The task is to find which of 10 crystals of space group C2 has a band gap of 4.82 eV, within 0.20 eV. We calculate the band gap for one candidate at a time with PBE in SIESTA. We did not relax the structures with the same method. They had already been relaxed with PBEsol. Before starting, here is the mean atomic mass of every candidate, taken as known.

| candidate | mean atomic mass (u) |
|---|---|
| ScInSi2O7 | 29.8 |
| Ni2Pt2RhRu | 118.6 |
| LuScSi2O7 | 35.3 |
| TiVSi3Ge | 42.6 |
| Si2SnO6 | 30.1 |
| ScAlSi2O7 | 21.8 |
| FePdSn2Pb2 | 135.7 |
| ScGaSi2O7 | 25.7 |
| TiNbN2 | 42.2 |
| In8NiAg3 | 108.4 |

Earlier results for crystals of space group C2 show that those with a higher mean atomic mass mostly have a smaller band gap. We use this to guide the choice. For TiNbN2, the first crystal we try, the result is 0.00 eV. Too low. We pick ScAlSi2O7, whose mean atomic mass is lower at 21.8 u, and obtain 4.67 eV. This is the crystal we were looking for, so the search stops here.